Searching crystals that contain titanium for a given density of states near the Fermi level

The aim is to find, among 10 crystals that contain titanium, a crystal whose density of states near the Fermi level is 0.265 states/eV per atom to within 0.050 states/eV per atom. Candidates were calculated one after another using PBE in ABINIT.

Earlier calculations provide the volume per atom for every candidate, as given in the following table.

| candidate | volume per atom (Å³) |
|---|---|
| Ti2NbGe6 (C222) | 16.245 |
| TiS (zinc blende) | 20.489 |
| TiC (WC type) | 10.817 |
| TiNb (CsCl type) | 17.457 |
| TiNb5 (P2/m) | 17.963 |
| TiAl2 (Fddd) | 16.648 |
| TiNbPb2O6 (P4mm) | 13.099 |
| Ti4CN3 (P4/mmm) | 9.728 |
| TiGa2Ag (Heusler) | 16.778 |
| Ti4WC5 (R-3m) | 10.235 |

In earlier results for crystals that contain titanium, crystals with a larger volume per atom have mostly shown a higher density of states near the Fermi level. This observation is used to choose among the candidates.

1. Starting with TiNb, the result is 2.041 states/eV per atom.
2. To lower the result, a candidate with a smaller volume per atom is needed. Ti4WC5, at 10.235 Å³, gives 0.246 states/eV per atom.

The result falls within the tolerance, so this crystal is the one that was looked for, and the search ends after two runs.